At which strain along [0001] under uniaxial stress does the minimum direct gap of GaAgO2 (R-3m) come to 3.1 eV, within a tolerance of 0.1 eV? To answer this, a series of TASK calculations was run in VASP 6.6.1. The calculations start from crystal structures that had already been relaxed with HSE06. Calculations are available only at -0.8, 0, +0.8 and +1.6 %, so the answer can be given only in terms of these settings.

At 0 %, the initial run produces 2.9 eV.
With the value too low and only one point available, it is unclear which way the setting should move, so a further run is made at +1.6 %, where the result is 2.7 eV.
The change took the result further from the target, so the next calculation is made on the other side, at -0.8 %, and returns 3.1 eV.
The result is thus within the tolerance, which concludes the search after three runs.